We now ask at which isotropic strain the volume per atom of Fe2Si (P-3m1) reaches 10.52 Å³, to within 0.05 Å³, and we answer this with calculations using PBEsol in the unnamed code. The calculations, however, can be carried out only at -4.57, -4.33, -1.36, 0 and +0.81 %, so any answer has to come from among these settings.

Our first run is made at -4.57 % and returns 9.03 Å³. To correct a value that is too low, we use the fact that a stretched lattice has more volume per atom. It points to -4.33 % as the next setting, for which we find 9.10 Å³. Fitting a straight line to the last two points, we expect the target at about +0.54 %, so the next run is at +0.81 %, the nearest available setting. It yields 10.65 Å³. A linear estimate from the last two runs places the target near +0.38 %. The nearest setting we can use is 0 %, and there the calculation gives 10.40 Å³. Between the neighbouring settings 0 % and +0.81 % the result passes through the target of 10.52 Å³, but neither of them lands within the tolerance. The best we can offer is 0 %, at 10.40 Å³. A straight line through the two results suggests that the target corresponds to roughly +0.39 %.